# Matching a target band gap within a set of crystals that contain bromine

Objective: one of 10 crystals that contain bromine with a band gap of 1.91 eV, to within 0.10 eV. Method: rev-vdW-DF2 in Quantum ESPRESSO 7.5, one candidate per run. The formation energy of the candidates, known from previous calculations, is listed below.

| candidate | formation energy (eV/atom) |
|---|---|
| Ga2PBr (R3m) | -0.337 |
| CdSnIBr3 (Cm) | -0.975 |
| AlPd3Pb2Br2 (Imm2) | -0.353 |
| PdBrCl (P3m1) | -0.366 |
| PbBr2 (CdI2 type) | -1.137 |
| ScInPBr (P4mm) | -0.813 |
| Pd2PBr (P-6m2) | 0.081 |
| SrPbBr4 (P4/nmm) | -1.616 |
| PbBr2 (R-3m) | -1.133 |
| Ga2PBr (P-6m2) | -0.276 |

Previous results for crystals that contain bromine establish a tendency for the band gap to be smaller where the formation energy is higher. The search makes use of this.

The first candidate, PbBr2 (CdI2 type), gives a band gap of 2.35 eV. The next candidate, CdSnIBr3, has a higher formation energy of -0.975 eV/atom, chosen because the last result was too high. Its result is 1.94 eV. This crystal meets the criterion. The search ends after two runs.